For ZrTi3O8 (P-4m2), the strain along [110] under uniaxial stress is varied until the transverse strain is −0.293 % within 0.060 %. Each run is a PBEsol calculation in VASP. Calculations are available at -1.5, -0.75, +0.75 and +1.5 % and at no other settings.

Starting at −1.5 %: 0.637 %. A crystal that is stretched in one direction usually shrinks across it. With the current value too high, that points to +0.75 %, which gives −0.311 %. Close enough to −0.293 %, and the search stops here. Between the runs, exactly −0.293 % corresponds to about +0.707 %.